Task: find the biaxial strain in the (001) plane at which Mg2C3 (Pnnm) has a mean nearest-neighbour distance of 1.7036 Å, within 0.0020 Å. The runs use vdW-DF in SIESTA. The available settings are -3.6, -2.4, -1.2 and 0 %, and no others.

The calculation at 0 % comes first. It gives 1.7086 Å. So far the value is too high. Since stretching a crystal usually moves its atoms apart, we move to -1.2 %. The result is 1.6988 Å. Settings -1.2 % and 0 % are neighbours. The target 1.7036 Å lies between their results. Neither result is close enough. -1.2 % comes closest, with 1.6988 Å. On a straight line between the two, the target is reached at about -0.6 %.